# Si5SnC6 (C2) and pressure: a step-by-step search for a wanted lattice parameter b

This search asks which pressure gives Si5SnC6 (C2) a lattice parameter b of 4.4277 Å, with a tolerance of 0.0060 Å. The answer comes from a series of calculations with GFN1-xTB in tblite. Only 0, 5, 10, 15 and 20 GPa are available as settings for the runs, and any answer must be chosen from among them.

Our first calculation, at 20 GPa, yields 4.4005 Å. Since the result so far is too low and since pressure usually shortens the lattice parameters, the sensible next step is 15 GPa. Running it gives 4.4278 Å. This is close enough to 4.4277 Å to count as a match, so no further runs are needed. In total we made two runs. Interpolating between the calculated points, we estimate that the value would be exactly 4.4277 Å at roughly 15.02 GPa.